Task: find the biaxial strain in the (010) plane at which the volume per atom of TiSe5 (Cmcm) reached 24.87 Å³, within 0.10 Å³. Calculations were run with rev-vdW-DF2 in VASP. The runs were limited to -1.2, 0, +1.2 and +2.4 %. No other settings were possible.

The series began at 0 %, with a result of 24.21 Å³. So far the result was too low. It is known that stretching a crystal usually gives it more volume. On that basis +1.2 % was chosen next. It gave 24.69 Å³. Still short of the target after a step in the right direction, so the setting was moved on to +2.4 %. Result: 25.17 Å³. The search ended without a match. The target, 24.87 Å³, lay between the results for +1.2 % and +2.4 %, two neighbouring settings, yet both missed it by more than the tolerance. +1.2 % came closest at 24.69 Å³. Linear interpolation put the target at roughly +1.6 %.

The runs were as follows, in the order they were done.

```
strain (%)  volume per atom (Å³)
0                          24.21
1.2                        24.69
2.4                        25.17
```